For KCrF3 (cubic perovskite), the aim is to locate the pressure at which the mean nearest-neighbour distance equals 2.1979 Å within 0.0030 Å. The runs below were done with PBEsol in GPAW. For this question the available runs cover 0, 2, 4, 6 and 8 GPa only.

The search begins at 8 GPa, where the result is 2.1703 Å.
So far the result is too low. It is known that pressure usually brings the atoms closer together, so 4 GPa is the natural next step, and it gives 2.1984 Å.
This meets the target of 2.1979 Å within the tolerance, and the search is complete.
By interpolation, a setting of about 4.07 GPa would give exactly 2.1979 Å.